## Tuning the minimum direct gap of Al3Ga2InN6 (P3m1) by strain along [0001] under uniaxial stress

The aim is to find the strain along [0001] under uniaxial stress at which the minimum direct gap of Al3Ga2InN6 (P3m1) reaches 1.462 eV, within 0.010 eV. Calculations with PBE+D3(BJ) in CP2K 2026.2 answer this. The crystal structures were relaxed beforehand with PBEsol. Only the settings -3, -2, -1 and 0 % were available for the runs.

The first run, at 0 %, gives 1.250 eV.

Since the first setting lies at one end of the range, a result that is too low leaves only one side open. The search moves to −2 %. This run gives 1.396 eV.

Fitting a straight line to the last two runs points to about −2.9 %. We take −3 % as the nearest option. The result is 1.456 eV.

This value meets the target of 1.462 eV within the tolerance. The search is complete.